We ask what biaxial strain in the (001) plane brings the strain normal to the plane of Zr2NiPt (Amm2) to −1.48 %, allowing a deviation of 0.10 %. The answer is sought through calculations with PBEsol in VASP. Runs are possible at no settings other than -1.5, -0.75, +0.75 and +1.5 %, so the question can be answered only to within the spacing of this set.

Starting at +0.75 %, one obtains −0.73 %. It is known that a crystal that is stretched in a plane usually gets thinner across it. With the current value too high, this fixes the side on which the search must continue, and the run with +1.5 % returned −1.51 %. This meets the target −1.48 % within the tolerance, which concludes the search after two runs.